Minimum direct gap of crystals of space group C2/m: selection of a candidate

Among 9 crystals of space group C2/m, one with a minimum direct gap of 4.45 eV within 0.20 eV is sought. Each candidate is calculated separately using HSE06 in VASP. The geometries were taken from earlier relaxations with r2SCAN.

For all candidates the mean atomic mass is known in advance. The values are:

```
candidate,mean atomic mass (u)
ZrPtSn2Se8,96
NbCuSe3,79
HfSnPb2O6,81
TiPtSn2Se8,93
Ta2O5,63
Nb2O5,38
Cd8Se5S3,87
HfPtSn2Se8,104
V2ZnO6,29
```

The choice was guided by earlier results for crystals of space group C2/m, in which a higher mean atomic mass mostly comes with a smaller minimum direct gap. The first calculation is for ZrPtSn2Se8 and gives 0.73 eV. The value is below the target, and Nb2O5, with a lower mean atomic mass of 38 u, is tried next. It gives 4.43 eV. This is the crystal being searched for, and the search ends after two runs.